The task is to find the biaxial strain in the (100) plane giving MgCd3Sn2O8 (Pm) a band gap of 0.967 eV, to within 0.007 eV. Runs are done with PBEsol in GPAW. Only the settings -2, -1, 0, +1 and +2 % are available for runs.

The first result, at 0 %, is 0.938 eV. This is too low, and one run does not show which way to go, so a second run follows at +2 %. It gives 0.870 eV. A linear estimate from the last two runs puts the target near -0.9 %. We run at -1 %, the closest available setting, and get 0.971 eV. The target, 0.967 eV, is met within tolerance. Search complete.